Finding one of the crystals that contain strontium with the wanted elastic constant C11

Using PET-OMat-S in UPET, we searched among 10 crystals that contain strontium for one whose elastic constant C11 is 143.4 GPa, allowing a deviation of 8.0 GPa, and calculated the candidates one by one.

The table below lists the volume per atom of the candidates, taken from calculations carried out earlier.

| candidate | structure | volume per atom (Å³) |
|---|---|---|
| SrAg4SbP | R3m | 22.122 |
| Sr2GaAsN4 | P4mm | 14.558 |
| Sr2VMnO6 | P4/mmm | 12.030 |
| Cs2Ba3Sr3 | R3m | 67.192 |
| SrLiAl3P4 | P-43m | 22.797 |
| SrMnPb2 | I4/mmm | 30.911 |
| SrGaCuP2 | I-4m2 | 19.482 |
| SrTi2Si2 | P4mm | 27.385 |
| BaSrZr2O6 | Fm-3m | 14.871 |
| Sr2VIrO6 | I4/m | 12.162 |

Earlier results for crystals that contain strontium show that those with a larger volume per atom mostly have a lower elastic constant C11, and this was used to guide the choice of candidates.

Our starting point was SrTi2Si2, for which the calculation gave 80.7 GPa. With the value below the target, we moved to BaSrZr2O6, whose volume per atom of 14.871 Å³ is smaller, and found 296.1 GPa. A linear estimate from the latest two points places the target at a volume per atom of about 23.742 Å³, and SrLiAl3P4, whose volume per atom of 22.797 Å³ is closest among those left, gave 82.7 GPa. From a linear estimate based on the last two results we expected the target near a volume per atom of 20.543 Å³, so we took SrGaCuP2, the closest remaining candidate at 19.482 Å³, and obtained 141.1 GPa. This is the crystal that was sought, so the search ended here after four runs.